## Zn3HgS4 (P3m1): reaching a target minimum direct gap by varying the biaxial strain in the (0001) plane

For Zn3HgS4 (P3m1), the task is to find the biaxial strain in the (0001) plane at which the minimum direct gap comes to 1.954 eV, give or take 0.005 eV. The runs were done with evGW0@r2SCAN in VASP. Before these calculations, the structures were relaxed with r2SCAN, which is a different method from the one used for the values here. One thing to be aware of is that the setting cannot be varied freely. Runs are possible at -2, -1, 0, +1 and +2 % and at no other values.

At 0 %, the starting point, the result is 2.038 eV. That lies above the target, and from one run there is no way to know the right direction. So I checked +2 %, and it gives 2.060 eV. The direction was wrong, so the next setting lies on the other side: -1 %, with the result 2.006 eV. Still not there, although the change went the right way. The next setting is -2 %, further on, and it gives 1.957 eV. That is close enough to 1.954 eV, so no further runs were needed.